For GaAl3N4 (P-43m), I look for the biaxial strain in the (001) plane at which the minimum direct gap comes to 3.86 eV, within 0.01 eV, using SCAN in GPAW 26.7.0. For the structures, I rely on relaxations done with PBEsol before the present calculations. The available runs cover -3, -2, -1 and 0 %, with nothing in between.

Starting at -1 %, I get a value of 3.96 eV. The value lies above the target. To find the direction, I add a run at -3 %, which gives 3.86 eV. So -3 % does it, with 3.86 eV, after two runs.